**Screening crystals that contain nitrogen by effective hole mass**

Among 10 crystals that contain nitrogen, we look for an effective hole mass of 0.39 mₑ within 0.03 mₑ, running LDA calculations in FLEUR MaX-R8.1 for one candidate at a time. These calculations start from structures that we relax beforehand with r2SCAN. For each candidate, the band gap is already known from earlier calculations:

| candidate | structure | band gap (eV) |
|---|---|---|
| Sc2AlIn3N6 | C2/m | 1.92 |
| ScN | P6_3/mmc | 0.33 |
| InBN2 | P-4m2 | 0.82 |
| AlN | wurtzite | 4.27 |
| GaInN2 | P3m1 | 0.33 |
| ScInN2 | Pmn2_1 | 1.51 |
| Ba2NCl | R-3m | 0.94 |
| Sc2InN3 | P-3m1 | 0.70 |
| NaTaN2 | R-3m | 1.21 |
| NaNbN2 | R-3m | 0.99 |

The search relies on earlier results for crystals that contain nitrogen, in which a larger band gap mostly comes with a larger effective hole mass.

For GaInN2, the first candidate, we get 0.15 mₑ.

To bring the value up, we take Ba2NCl, a crystal with a larger band gap of 0.94 eV. The result is 1.68 mₑ.

Too high. We therefore turn to Sc2InN3, whose band gap is smaller at 0.70 eV, and obtain 0.40 mₑ.

This crystal is the one the search looks for, so it ends here.